Matching a target minimum direct gap within crystals of space group Pm that contain arsenic

I search 10 crystals of space group Pm that contain arsenic for a minimum direct gap of 0.94 eV ± 0.04 eV, calculating one candidate after another with HSE06@PBE in GPAW. Before these calculations, all structures were relaxed with PBEsol. Known values of the mean atomic mass for the candidates:

```
candidate       mean atomic mass (u)
Al8As5P3                          43
YAlGa2As4                         69
Al2In2AsP3                        56
Al3GaAs2P2                        45
Ga6SbAsP4                         62
AlGaAsP                           51
Y2GaAsN4                          47
Ga3InAs3P                         72
Al5Ga2InSb2As6                    68
AlGa2InAs4                        73
```

Among crystals of space group Pm that contain arsenic, a higher mean atomic mass has mostly gone with a smaller minimum direct gap in earlier results. This guides which candidate I try next. I start with Ga6SbAsP4, which gives 1.23 eV. Too high. I pick YAlGa2As4, with a higher mean atomic mass of 69 u, and get 0.94 eV. This crystal meets the target, which ends the search after two runs.